## Crystals that contain nitrogen with a prescribed Young's modulus

Which of 11 crystals that contain nitrogen has a Young's modulus of 148.26 GPa, within 10.00 GPa? Candidates are calculated one after another with PET-MAD-S 1.6 in UPET.

Below, the formation energy of each candidate is given as found in earlier calculations.

```json
[
  {"candidate": "Zr2TiN", "structure": "P6_3/mmc", "formation energy (eV/atom)": -0.922},
  {"candidate": "ScAl2InN4", "structure": "P2/m", "formation energy (eV/atom)": -1.182},
  {"candidate": "Al2CuSiN4", "structure": "P-6m2", "formation energy (eV/atom)": -0.722},
  {"candidate": "Hf2VN3", "structure": "P-3m1", "formation energy (eV/atom)": -1.685},
  {"candidate": "NbVN2", "structure": "P3m1", "formation energy (eV/atom)": -1.005},
  {"candidate": "Zr4Hf3N7", "structure": "C2/m", "formation energy (eV/atom)": -1.957},
  {"candidate": "Ta2Nb2CN3", "structure": "P3m1", "formation energy (eV/atom)": -1.027},
  {"candidate": "Al3Ga3As5N", "structure": "Pm", "formation energy (eV/atom)": -0.497},
  {"candidate": "AlGa3Sb2N2", "structure": "Cm", "formation energy (eV/atom)": -0.114},
  {"candidate": "Ga2BiN3", "structure": "Cm", "formation energy (eV/atom)": 0.006},
  {"candidate": "Ga4N3F3", "structure": "C2", "formation energy (eV/atom)": -1.290}
]
```

Earlier results for crystals that contain nitrogen show that those with a higher formation energy mostly have a lower Young's modulus. This guides the choice among the candidates.

Starting with Ta2Nb2CN3 gives 464.34 GPa. Since the result exceeds the target, Ga2BiN3 follows, its formation energy being higher at 0.006 eV/atom. The result is 148.48 GPa. This is the crystal the search was looking for, found after two runs.